For Li3N (P6/mmm), a mean nearest-neighbour distance of 2.0152 Å is targeted, with a tolerance of 0.0010 Å. The biaxial strain in the (0001) plane is varied, and each setting is calculated with PBE in the unnamed plane-wave code. Only the settings -1, 0, +1 and +2 % are accessible in the calculations.

The first run, at +2 %, gives 2.0344 Å. The value obtained so far was too high. It is known that stretching a crystal usually moves its atoms apart. The next run therefore used +1 %, on the side this points to. It gave 2.0248 Å. The last two runs suggest, by a linear estimate, a setting of about 0.0 %. The closest available one is 0 %. It gives 2.0153 Å. The result meets the target of 2.0152 Å within the tolerance. No further run is needed, and the search ends after three runs.

The complete set of runs is given below in the order of execution.

| strain (%) | mean nearest-neighbour distance (Å) |
|---|---|
| 2 | 2.0344 |
| 1 | 2.0248 |
| 0 | 2.0153 |